A search among crystals of space group P-43m for a prescribed minimum direct gap

Which of 8 crystals of space group P-43m has a minimum direct gap of 3.528 eV, within 0.060 eV? The candidates are calculated one by one with WC in Elk. The calculations were performed on structures relaxed beforehand with PBEsol.

The table below lists the candidates together with their mean atomic masses, which are already known.

| candidate | mean atomic mass (u) |
|---|---|
| AlB3N4 | 14.4 |
| AlIn3N4 | 53.4 |
| NbCu3S4 | 51.5 |
| Zr3HfO8 | 48.3 |
| Li3NbS4 | 30.2 |
| Zr3TiO8 | 37.5 |
| InB3N4 | 25.4 |
| NbAg3S4 | 68.1 |

For crystals of space group P-43m, earlier results indicate that the minimum direct gap is mostly smaller where the mean atomic mass is higher. The choice of the next candidate follows this. The search begins with Zr3TiO8, which gives 3.428 eV. With the value too low, Li3NbS4 is chosen next for its lower mean atomic mass of 30.2 u. Its result is 3.075 eV. The result for Li3NbS4 does not follow the rule of thumb, as it moved away from the target. The mean atomic mass is therefore not all that matters, and the search is continued. Since the value is too low, a candidate with a lower mean atomic mass follows, namely InB3N4 with 25.4 u. The calculation gives 3.394 eV. As the value falls short of the target, the next candidate is chosen with a lower mean atomic mass. This is AlB3N4 (14.4 u), which yields 3.492 eV. Having reached the target after four runs, the search ends with this crystal.